To find a crystal among 9 point defects in crystals that contain silicon whose maximum gap near the Fermi level equals 0.31 eV within 0.05 eV, we calculated the maximum gap near the Fermi level candidate by candidate using PBE in GPAW 26.7.0.

The candidates and their distance to the site's neighbours, taken from earlier calculations, are summarised in the following table.

| candidate | crystal structure | defect | mean distance to neighbours (Å) |
|---|---|---|---|
| Si5SnC6 | P3m1 | 5.56% N | 2.04 |
| Si5Ge | C2/m | Sn-doped, cell of 24 atoms | 2.55 |
| Ti2Si3C5 | P3m1 | Sc-doped, cell of 30 atoms | 2.16 |
| Si7Ge | C2/m | 7.14% In | 2.57 |
| ZrSiC2 | P6_3mc | Bi-doped, cell of 32 atoms | 2.26 |
| HfSiC2 | P3m1 | Al-doped, cell of 32 atoms | 2.09 |
| SiGe | P2_1/m | 12.5% Ga, −1.2% biaxial strain in the (001) plane | 2.43 |
| HfSiSn2O8 | C2/m | Ge-doped, cell of 36 atoms | 1.95 |
| Si5Ge3C2 | C2 | P-doped, cell of 30 atoms | 1.90 |

Among point defects in crystals that contain silicon, earlier results indicate that a larger distance to the site's neighbours is mostly accompanied by a smaller maximum gap near the Fermi level. This relation was used to select the next candidate. The first candidate, Si5SnC6 with 5.56% N, gives a maximum gap near the Fermi level of 1.45 eV. As the value lies above the target, the search continued with SiGe with 12.5% Ga, which has a larger distance to the site's neighbours of 2.43 Å and gives 0.25 eV. As the value lies below the target, the search continued with Bi-doped ZrSiC2, which has a smaller distance to the site's neighbours of 2.26 Å and gives 0.32 eV. The crystal thus meets the target of 0.31 eV within the tolerance and is the one the search was aimed at.